Among 11 crystals of space group Imm2, the aim was to find one with a maximum zone-centre phonon frequency without LO shift of 719.0 cm⁻¹, within 10.0 cm⁻¹. Each candidate was calculated separately with PBE in the unnamed plane-wave code. For each candidate, the bulk modulus was known from earlier calculations. The values were as follows.

<table>
<tr><th>candidate</th><th>bulk modulus (GPa)</th></tr>
<tr><td>ZnCd4S5</td><td>55.79</td></tr>
<tr><td>GaIn4As5</td><td>50.28</td></tr>
<tr><td>GaIn2As2N</td><td>65.10</td></tr>
<tr><td>Al2GaP3</td><td>80.78</td></tr>
<tr><td>Ta2AsP</td><td>189.29</td></tr>
<tr><td>ZnCd4Te5</td><td>36.39</td></tr>
<tr><td>TaNb2CN2</td><td>291.20</td></tr>
<tr><td>TaNbAsP</td><td>182.23</td></tr>
<tr><td>Nb2AsP</td><td>174.31</td></tr>
<tr><td>AlIn2As2N</td><td>72.11</td></tr>
<tr><td>ZnCd4Se5</td><td>46.55</td></tr>
</table>

Earlier results for crystals of space group Imm2 showed that those with a higher bulk modulus mostly had a higher maximum zone-centre phonon frequency without LO shift, and this was used to guide the choice of candidates. First, Ta2AsP was calculated, giving a maximum zone-centre phonon frequency without LO shift of 375.2 cm⁻¹. To bring the value up, a candidate with a higher bulk modulus was needed. The choice was TaNb2CN2, at 291.20 GPa, and its result was 716.6 cm⁻¹. The result was within the tolerance, so this crystal was the one looked for.